## Finding a crystal with a given band gap among crystals of space group P31m

The aim was to find, among 8 crystals of space group P31m, one whose band gap is 2.8 eV to within 0.1 eV, calculating candidates one after another with WC in GPAW. All structures were relaxed with PBEsol before these calculations. For each candidate the mean atomic mass was known beforehand, as the table shows.

```
candidate,mean atomic mass (u)
Al3GaB2As6,52
Zn6TeS5,57
AlGa5N6,38
ZnCd5O6,60
Al3Ga3As2PN3,43
Hg6TeS5,124
Mg5ZnO6,24
Al3Ga2BAs6,57
```

Since crystals of space group P31m with a higher mean atomic mass have mostly shown a smaller band gap in earlier results, the candidates are chosen with this in mind.

We started with AlGa5N6, which gives 2.3 eV.

The result is under the target, so the next choice was Mg5ZnO6, with its lower mean atomic mass of 24 u. It gives 2.8 eV.

That is close enough to the target, 2.8 eV, and the search ends with this crystal after two runs.